### Bulk modulus across crystals that contain phosphorus: search for a target value

Which of 12 crystals that contain phosphorus has a bulk modulus of 182.17 GPa, within 4.00 GPa? We calculate the bulk modulus for one candidate at a time with GFN1-xTB in tblite. Earlier calculations provide the following values of the mean nearest-neighbour distance for the candidates.

| candidate | mean nearest-neighbour distance (Å) |
|---|---|
| Al4As3P (I-42m) | 2.386 |
| Al6SbAsP4 (C222) | 2.398 |
| Al5InAs4P2 (Pmm2) | 2.409 |
| B5P4N (R3m) | 1.859 |
| Al5GaAs5P (Pm) | 2.405 |
| In4AsP3 (Cc) | 2.587 |
| Al2GaIn2P5 (C2) | 2.417 |
| B4AsP3 (I-42m) | 1.988 |
| Al6SbAsP4 (Pm) | 2.387 |
| In5As3P2 (Imm2) | 2.595 |
| Ga3As2P (I-4m2) | 2.471 |
| Al3AsP2 (Cm) | 2.390 |

Earlier results for crystals that contain phosphorus show that those with a larger mean nearest-neighbour distance mostly have a lower bulk modulus. This guides the choice of the next candidate.

A calculation on Al6SbAsP4 (Pm) opens the search and returns 68.16 GPa. Since the value is too low, the next choice is B5P4N, with a smaller mean nearest-neighbour distance of 1.859 Å. The calculation returns 184.84 GPa. That identifies the crystal in question, which ends the search after two runs.